Finding the biaxial strain in the (001) plane that gives Mg3ZnO4 (P4/mmm) the wanted minimum direct gap

The question is simple to state: what biaxial strain in the (001) plane gives Mg3ZnO4 (P4/mmm) a minimum direct gap of 3.71 eV, to within 0.01 eV? Calculations with PBE in FLEUR provide the answer. The geometries were fixed in advance by a relaxation with PBEsol, and these calculations used them as they were. For this question, I am limited to -2.4, -1.6, -0.8 and 0 %.

The first run, at 0 %, gives 3.59 eV. The first run sat at one end of the available settings and fell short. That leaves me settings on one side only. The next is −1.6 %, and it gives 3.71 eV. That meets the tolerance, and the search is complete.